**Picking one of the crystals of space group P6_3/mmc that contain aluminium by its density**

We have 12 crystals of space group P6_3/mmc that contain aluminium. We want one with a density of 2.9 g/cm³, give or take 0.2 g/cm³. Each candidate is calculated separately with PET-OMat-S in UPET 0.3.1.

The table below lists the mean atomic mass of every candidate. These values are already known.

| candidate | mean atomic mass (u) |
|---|---|
| AlP | 28.98 |
| HfAl2 | 77.48 |
| Ti3Al3C5 | 25.87 |
| Al2Re | 80.06 |
| Zr3AlC2 | 54.11 |
| Ta4AlC3 | 98.35 |
| Hf3Al3C5 | 61.50 |
| Al3Pt2 | 94.22 |
| Zr3Al3C5 | 37.70 |
| Sc2Al | 38.96 |
| GdAlCu | 82.59 |
| AlAgO2 | 41.71 |

For crystals of space group P6_3/mmc that contain aluminium, a higher mean atomic mass mostly goes with a higher density. Earlier results show this. It helps us pick the next candidate.

Let us begin with Al3Pt2. Its density is 9.0 g/cm³.

The value lies above the target. The next candidate should have a lower mean atomic mass. Sc2Al has 38.96 u, and it gives 3.0 g/cm³.

This crystal is the one we wanted. The search ends after two runs.